### Finding a target surface energy among films that contain iron

Among 14 films that contain iron, I searched for one with a surface energy within 0.070 J/m² of 1.532 J/m², calculating the candidates one at a time with PBE in GPAW.

Values of the mean nearest-neighbour distance from earlier calculations are available for all candidates. They are listed here.

| candidate | crystal structure | film | mean nearest-neighbour distance (Å) |
|---|---|---|---|
| Fe2Co(110) | Cmme | 3.5 Å | 2.305 |
| FeCoNi2B2(110) | Fmm2 | 7.3 Å | 2.035 |
| FeCl2(100) | rutile | 14.8 Å | 2.418 |
| Fe3Pd(111) | Cu3Au type | 4.3 Å | 2.478 |
| Fe2Ni(10-10) | P-3m1 | 10.5 Å | 2.400 |
| Fe2CoCu(110) | Pmmm | 6.2 Å | 2.487 |
| Fe2SiGe(100) | P2_1 | 13.7 Å | 2.351 |
| CrFeTe2(010) | Imm2 | 11.4 Å | 2.612 |
| Fe2MoB4(001) | Immm | 6.3 Å | 1.952 |
| FeCo(010) | Cmmm | 8.1 Å | 2.420 |
| MnGaFePt(110) | F-43m | 8.5 Å | 2.569 |
| FeGe(10-10) | P6/mmm | 15.7 Å | 2.451 |
| AlFeCo2(110) | P4/mmm | 6.1 Å | 2.428 |
| Fe2As(100) | P4/nmm | 5.5 Å | 2.450 |

I relied on a trend seen in earlier results for films that contain iron: where the mean nearest-neighbour distance is larger, the surface energy mostly falls.

My first calculation was for Fe2MoB4(001). The result is 2.374 J/m². The result lies above the target, so the next candidate was FeCoNi2B2(110), with a larger mean nearest-neighbour distance of 2.035 Å. Its result is 2.394 J/m². Against the rule of thumb, FeCoNi2B2(110) took the result further from the target. The mean nearest-neighbour distance alone does not decide the outcome, and the search goes on. Since the result is too high, the next candidate has a larger mean nearest-neighbour distance. I chose Fe2Co(110) (2.305 Å), which gives 2.457 J/m². The rule of thumb failed for Fe2Co(110), whose result moved away from the target. The mean nearest-neighbour distance is not the only factor, so I went on with the search. Since the result is too high, the next candidate has a larger mean nearest-neighbour distance. I chose Fe2CoCu(110) (2.487 Å), which gives 1.995 J/m². Since the result is too high, the next candidate has a larger mean nearest-neighbour distance. I chose CrFeTe2(010) (2.612 Å), which gives 0.623 J/m². A straight line through the last two results puts the target at a mean nearest-neighbour distance of about 2.529 Å. Of the remaining candidates, MnGaFePt(110) comes nearest, at 2.569 Å. It gives 1.601 J/m². This crystal meets the target of 1.532 J/m², and I ended the search here.